Find which of 13 crystals that contain lutetium has a volume per atom within 0.6 Å³ of 23.5 Å³. Each candidate is calculated in turn, using PBE in VASP 6.6.1.

Known values of mean atomic mass for the candidates:

\begin{tabular}{lr}
\hline
candidate & mean atomic mass (u) \\
\hline
LuGa3Te4 (I422) & 112 \\
LuMnGa2In2 (Cmcm) & 100 \\
LuScSiGeO7 (P1) & 39 \\
LuZn8Fe4 (Fmm2) & 71 \\
LaLuO3 (C2/m) & 72 \\
Lu6Zn15Ni8 (Fm-3m) & 86 \\
LuYIr6BC3 (P-6m2) & 122 \\
LuPtSb (half-Heusler) & 164 \\
LaLu2YO6 (Pm) & 67 \\
LuBi (rock salt) & 192 \\
Lu2In3N5 (Immm) & 76 \\
Lu2Ni3B2C4 (Cmmm) & 54 \\
KLuTi2O6 (Amm2) & 41 \\
\hline
\end{tabular}

Earlier results suggest that, for crystals that contain lutetium, a higher mean atomic mass usually comes with a larger volume per atom, so we choose accordingly.

Candidate 1 is LaLu2YO6, with a volume per atom of 14.2 Å³. Since the value falls short of the target, we choose a higher mean atomic mass: LuYIr6BC3 (122 u), which gives 13.2 Å³. The result for LuYIr6BC3 moved away from the target, against the rule of thumb, so the mean atomic mass is not all that counts. The search continues. Since the value falls short of the target, we choose a higher mean atomic mass: LuBi (192 u), which gives 30.2 Å³. A linear estimate from the last two results gives a mean atomic mass of roughly 164 u. The closest remaining candidate is LuPtSb, at 164 u, which gives 23.4 Å³. The result agrees with the target of 23.5 Å³ within the tolerance, so this is the crystal sought.